## Screening crystals of space group R3m for a target maximum zone-centre phonon frequency without LO shift

Which of 11 crystals of space group R3m has a maximum zone-centre phonon frequency without LO shift of 784 cm⁻¹, within 20 cm⁻¹, is determined by calculating the maximum zone-centre phonon frequency without LO shift of one candidate at a time with PET-MAD-S 1.6 in UPET 0.3.1. The table below gives the known mean atomic mass of every candidate.

```
candidate    mean atomic mass (u)
TiNbAlC                     44.94
GaIn4Sb2As3                 99.73
Zn5Cd2Te7                  103.21
Cd2PI                       95.67
Zn5Te4S                     86.94
AlGa4N5                     37.59
Al4SnC2                     35.81
Hf5Ge2SnC2                 118.04
Al4Sb2PN                    49.55
Ag3Au3Sn2                  143.99
Ge2SnN4                     45.71
```

Within crystals of space group R3m, earlier results associate a higher mean atomic mass mostly with a lower maximum zone-centre phonon frequency without LO shift, which guides the choice. The first calculation, for GaIn4Sb2As3, gives 228 cm⁻¹. With the value too low, the next choice is Al4SnC2, whose mean atomic mass of 35.81 u is lower. The calculation gives 820 cm⁻¹. Joining the two latest results by a straight line gives a mean atomic mass of roughly 39.70 u for the target. Among those left, AlGa4N5, with 37.59 u, lies nearest. Its result is 786 cm⁻¹. With this result the target of 784 cm⁻¹ is met within the tolerance, and the search among the crystals ends here.